Screening sheets that contain bismuth by minimum direct gap

This search goes through 8 sheets that contain bismuth one at a time, calculating the minimum direct gap with PBEsol+D3(BJ) in SIESTA 5.4.2, until one reaches 2.8 eV within 0.1 eV.

The table gives the mean nearest-neighbour distance of each candidate, taken from earlier calculations.

| candidate | form | mean nearest-neighbour distance (Å) |
|---|---|---|
| BiSbTe3 | 3 layers | 3.05 |
| Bi3SbTe6 | single layer | 3.04 |
| Bi2Te3 | 3 layers | 3.08 |
| BiSbSe3 | single layer | 2.86 |
| Bi2Se3 | 2 layers | 2.89 |
| BiSbTe2Se | 3 layers | 2.97 |
| Bi2S3 | parallel, S over Bi | 2.77 |
| LiBiBr2Cl2 | 5 layers | 2.65 |

The choice is guided by earlier results for sheets that contain bismuth: in these, a larger mean nearest-neighbour distance usually comes with a smaller minimum direct gap.

Starting with Bi2Te3, we obtain 0.5 eV. The result is below the target, so we moved to LiBiBr2Cl2, whose mean nearest-neighbour distance is smaller at 2.65 Å. It gives 2.8 eV. This meets the target of 2.8 eV, so it is the crystal in question.